Setting the uniaxial stress of Re2PbO6 (R-3m) by strain along [0001] under uniaxial stress

Which strain along [0001] under uniaxial stress gives Re2PbO6 (R-3m) a uniaxial stress of −9.7 GPa? A deviation of up to 0.9 GPa is accepted. The uniaxial stress is calculated with PBE in VASP 6.6.1. The available settings are -2.4, -1.2, +1.2 and +2.4 %. No others can be computed.

A first calculation at −1.2 % gives −4.9 GPa. So far the result is too high. We know that more stretching needs more tensile stress. That points to −2.4 %, which gives −10.0 GPa. With −10.0 GPa, the run at −2.4 % meets the target of −9.7 GPa. In total, two runs were needed. The exact value −9.7 GPa would fall at roughly −2.33 %, by interpolation between runs.